The goal is a mean nearest-neighbour distance of 2.9263 Å for Te (P3_221), within 0.0006 Å. We vary the strain along [0001] under uniaxial stress and calculate each setting with PBE+D3(BJ) in the unnamed code. The workflow accepts only 0, +1.2, +2.4 and +3.6 % as settings, so the answer has to come from this list.

We begin with 0 %, which gives 2.9148 Å.
So far the result is too low. We know that stretching a crystal usually moves its atoms apart, so the next run uses +2.4 % and gives 2.9222 Å.
From the last two runs, a linear estimate gives about +3.7 %. The nearest setting we can use is +3.6 %, and it gives 2.9264 Å.
This meets the target of 2.9263 Å within the tolerance, which ends the search after three runs.